## Finding the biaxial strain in the (001) plane at which Co3Cu3Sn2 (Amm2) has the volume per atom we want

The goal is a volume per atom of 13.29 Å³ for Co3Cu3Sn2 (Amm2), within 0.02 Å³. We look for the biaxial strain in the (001) plane that gives it. The runs use SevenNet-l3i5 in SevenNet. There are runs at -4.5, -3, -1.5 and 0 %. Those are the only settings we can use.

Start with 0 %. The value comes out at 13.56 Å³. Right now we are too high. From physics, stretching a crystal usually gives it more volume. So the next run should use -1.5 %. That run gives 13.42 Å³. Use the last two points for a linear estimate. That gives about -2.9 %. The available setting nearest to it is -3 %, with 13.30 Å³. That result falls inside the tolerance. The search ends here, with three runs in total.

Below is the full list of runs. Each row is one run, in the order it was made.

| strain (%) | volume per atom (Å³) |
|---|---|
| 0 | 13.56 |
| -1.5 | 13.42 |
| -3 | 13.30 |